The search covers 11 titanium-doped crystals for a maximum gap near the Fermi level of 0.384 eV ± 0.080 eV. Each candidate is calculated separately with HSE06 in the unnamed plane-wave code. For each candidate, the distance to the site's neighbours is available from earlier calculations. The values are as follows.

| candidate | crystal structure | defect | mean distance to neighbours (Å) |
|---|---|---|---|
| CdSiP2 | I-42d | Ti-doped, cell of 40 atoms | 2.515 |
| In2Si2O7 | C2/m | Ti-doped, cell of 44 atoms | 2.084 |
| CaAl2O4 | P2_1/m | Ti-doped, cell of 56 atoms | 1.994 |
| Al4Bi2O9 | Pbam | Ti-doped, cell of 30 atoms | 1.972 |
| GaInTe2 | I4/mcm | Ti-doped, cell of 32 atoms | 2.618 |
| Sc6TeO12 | R-3 | Ti-doped, cell of 38 atoms | 1.990 |
| ZnSnP2 | I-42d | Ti-doped, cell of 40 atoms | 2.396 |
| CaVO2 | C2/m | Ti-doped, cell of 32 atoms | 2.213 |
| LaCO | C2/m | Ti-doped, cell of 24 atoms | 1.967 |
| CaF2 | fluorite | Ti-doped, cell of 48 atoms | 2.291 |
| Bi2SiO5 | Cmc2_1 | Ti-doped, cell of 32 atoms | 2.206 |

In earlier results for titanium-doped crystals, the distance to the site's neighbours and the maximum gap near the Fermi level mostly move in opposite directions. A candidate with a larger distance to the site's neighbours is therefore expected to have a smaller maximum gap near the Fermi level.

The first candidate is Ti-doped ZnSnP2, with a maximum gap near the Fermi level of 1.635 eV.

Ti-doped GaInTe2 follows, chosen for its larger distance to the site's neighbours of 2.618 Å. Result: 0.329 eV.

This is close enough to 0.384 eV. The crystal sought has been found after two runs.